**A search for a wanted substitution energy among germanium-doped crystals**

Which of 13 germanium-doped crystals has a substitution energy of 1.2 eV, within 0.1 eV? Calculations in UPET 0.3.1 with PET-OMat-S answer this, one candidate after another.

The change in volume per atom of every candidate is known from earlier calculations. It is shown below.

| candidate | crystal structure | defect | change in volume (%) |
|---|---|---|---|
| Ga4As3P | P-43m | Ge-doped, cell of 32 atoms | 0.446 |
| GaAlAs2 | P2/m | Ge-doped, cell of 32 atoms | 0.112 |
| InCuO2 | R-3m | Ge-doped, cell of 28 atoms | -2.954 |
| AlGa2In3N6 | P3m1 | Ge-doped, cell of 36 atoms | -2.169 |
| ScAl2InN4 | I-4 | Ge-doped, cell of 32 atoms | -2.119 |
| In5AsP4 | R3m | Ge-doped, cell of 30 atoms | 1.082 |
| LiAl2Rh | Heusler | Ge-doped, cell of 32 atoms | 0.201 |
| Al4As3P | Pmm2 | Ge-doped, cell of 32 atoms | 0.558 |
| In2SbP | P3m1 | Ge-doped, +0.5% biaxial strain in the (0001) plane, cell of 36 atoms | -0.306 |
| Al3Sb2As | P3m1 | Ge-doped, cell of 24 atoms | 0.253 |
| Al3CuRu | I4mm | Ge-doped, cell of 25 atoms | 0.604 |
| GaInCu2O4 | P-3m1 | Ge-doped, cell of 32 atoms | 0.554 |
| FeSb3 | Im-3 | Ge-doped, cell of 32 atoms | -0.669 |

Earlier results for germanium-doped crystals show a pattern. Those with a larger change in volume per atom mostly have a higher substitution energy. This guides our choice among them.

The first crystal tried is Ge-doped In2SbP. The result is 0.4 eV. This result is too low. A crystal with a larger change in volume per atom is tried next. That is Ge-doped In5AsP4, with a change in volume per atom of 1.082 %. It gives 1.2 eV. The value meets the target of 1.2 eV. The search ends with this crystal.